### Finding the share of As replaced by P that gives AlInAs2 (Cm) a target lattice parameter b

Goal of this workflow: a lattice parameter b of 4.1429 Å (within 0.0070 Å) for AlInAs2 (Cm), reached by adjusting the share of As replaced by P. Each run is a PBEsol calculation in VASP 6.6.1. Calculations are possible at 0, 16.7, 50, 83.3 and 100 %, and at no other settings.

We start at 50 % and get 4.0736 Å. This is too low. To find out which way the value moves, we make a second run at 100 % and get 3.9990 Å. A straight line through the last two runs reaches the target at about 4 %. The nearest available setting is 0 %, which gives 4.1473 Å. That is close enough to 4.1429 Å, and the search ends after three runs.

Here is the full list of runs described above, from first to last.

| share replaced (%) | b (Å) |
|---|---|
| 50 | 4.0736 |
| 100 | 3.9990 |
| 0 | 4.1473 |